Question: at which biaxial strain in the (001) plane does the density of Ta2O5 (Cmmm) reach 7.860 g/cm³, within 0.020 g/cm³? Calculations with PBEsol in the unnamed plane-wave code are used to answer it. Runs are available only at -1.6, -0.8, 0, +0.8 and +1.6 %.

At +0.8 %, the starting point, the result is 7.499 g/cm³. Current result: too low. It is known that stretching a crystal usually lowers its density. That points to -0.8 %, which gives 7.729 g/cm³. A straight line through the last two runs reaches the target at about -1.71 %. The nearest available setting is -1.6 %, which gives 7.848 g/cm³. Since this is within tolerance, the search ends after three runs.

The table below gives every run from this memo, in order of execution.

| strain (%) | density (g/cm³) |
|---|---|
| 0.8 | 7.499 |
| -0.8 | 7.729 |
| -1.6 | 7.848 |